At what shear strain between [1-100] and [11-20] does the band gap of SnS2 (P6_3mc) come to 1.46 eV, within 0.01 eV? Calculations with r2SCAN+D3(BJ) in the unnamed code answer this. Values exist only at 0, +0.75, +1.5 and +2.25 %, with no intermediate settings.

A first calculation at 0 % yields 1.59 eV.
A value above the target at the outermost setting leaves settings on one side only. The next, +0.75 %, yields 1.55 eV.
A linear estimate places the target at about +2.44 %. The run at the nearest setting, +2.25 %, yields 1.46 eV.
This meets the target within the tolerance and concludes the search.